This example searches among 9 crystals that contain carbon. The goal is a minimum direct gap of 0.769 eV, within 0.100 eV. Each run calculates one candidate with LDA in Elk 10.4.9. Before these calculations, the structures had been relaxed with r2SCAN. Each candidate comes with a known mean atomic mass, shown in the table.

| candidate | mean atomic mass (u) |
|---|---|
| HfSiC2 (P3m1) | 57.65 |
| AuCSN (R3m) | 63.76 |
| TiC (zinc blende) | 29.94 |
| CdCN2 (R-3m) | 38.11 |
| CuCSN (R3m) | 30.41 |
| SiC (wurtzite) | 20.05 |
| HfC (zinc blende) | 95.25 |
| SnC (zinc blende) | 65.36 |
| SiC (zinc blende) | 20.05 |

What do earlier results tell us? For crystals that contain carbon, the minimum direct gap is mostly smaller when the mean atomic mass is higher. We pick candidates with this in mind.

First we calculate AuCSN. This gives 1.430 eV. This is too high. So we pick a crystal with a higher mean atomic mass: SnC, with 65.36 u. It gives 0.760 eV. So this is the crystal we wanted. The search took two runs.